Adjustment of pressure to a target density in Ge3SO6 (Cmcm)

For Ge3SO6 (Cmcm), the pressure is sought at which the density equals 4.12 g/cm³ within a tolerance of 0.03 g/cm³. The calculations use rev-vdW-DF2 in VASP. At settings other than 0, 1, 2 and 4 GPa, no runs could be done.

Starting at 0 GPa, one obtains 3.87 g/cm³.
The current result is too low, and pressure raises the density. This fixes the side on which the next setting is chosen. At 2 GPa the calculation gives 4.06 g/cm³.
The direction was correct, the step too small. Continuing to 4 GPa gives 4.22 g/cm³.
Between the adjacent settings 2 GPa and 4 GPa the result passes the target of 4.12 g/cm³ without either value lying within the tolerance. The nearest result is that of 2 GPa, 4.06 g/cm³. Interpolating linearly, the target would be reached at about 2.8 GPa.